The mean nearest-neighbour distance of crystals of space group R3m and the search for a target value

This section identifies which of 10 crystals of space group R3m has a mean nearest-neighbour distance of 2.6480 Å, within 0.0100 Å. We calculated candidates one by one with r2SCAN in VASP.

The known mean atomic mass of every candidate is listed below.

```
candidate,mean atomic mass (u)
Zn3Cd2Te4Se,101.03
Si3Ge2,45.90
In5SbP2N2,78.58
Hg2TeSe,151.94
Al3GaSb3P,68.37
Zr3HfC3N,62.78
Al2In2Sb3P,84.98
AgNO3,33.97
ZrTiSi,55.73
Al2CuAg,56.34
```

For crystals of space group R3m, earlier results show that the mean nearest-neighbour distance is mostly larger where the mean atomic mass is higher. The search made use of this.

In5SbP2N2 was calculated first. It gives 2.3575 Å.

The result falls short of the target. Zn3Cd2Te4Se, with its higher mean atomic mass of 101.03 u, gives 2.6509 Å.

This crystal meets the target of 2.6480 Å, and the search ends.